# GaAlP2 (R3m): setting the mean nearest-neighbour distance by adjusting the pressure

To find the pressure at which GaAlP2 (R3m) has a mean nearest-neighbour distance of 2.346 Å (within 0.002 Å), I did a series of PBEsol runs with VASP. I should mention that I'm limited to 0, 1.5, 3 and 6 GPa, and runs at any other setting aren't possible.

A first calculation at 3 GPa came out at 2.335 Å. So far the value had come out too low. As pressure usually brings the atoms closer together, the sensible next step was 1.5 GPa, and that run gave 2.347 Å. That falls within the tolerance, so no further runs were needed. Exactly 2.346 Å would, by interpolation between the runs, correspond to about 1.62 GPa.